We want to find the strain along [100] under uniaxial stress at which FeNi (Fmmm) has a volume per atom of 10.767 Å³, within 0.008 Å³. The runs are done with PBEsol in the unnamed plane-wave code. Keep in mind that calculations are available only at -2, -1, 0, +1 and +2 %, so the answer has to be one of these settings.

A first run at 0 % gives 10.803 Å³. So far the result is too high. Recall that stretching a crystal usually gives it more volume. Following that, we try -2 % next and obtain 10.717 Å³.

A straight line through the last two runs reaches the target at about -0.8 %. The nearest available setting is -1 %, which gives 10.763 Å³. This meets the target of 10.767 Å³ within the tolerance, so no further runs are needed.

Below, the runs described above are listed in the order in which they were carried out.

\begin{tabular}{lr}
\hline
strain (\%) & volume per atom (Å³) \\
\hline
0 & 10.803 \\
-2 & 10.717 \\
-1 & 10.763 \\
\hline
\end{tabular}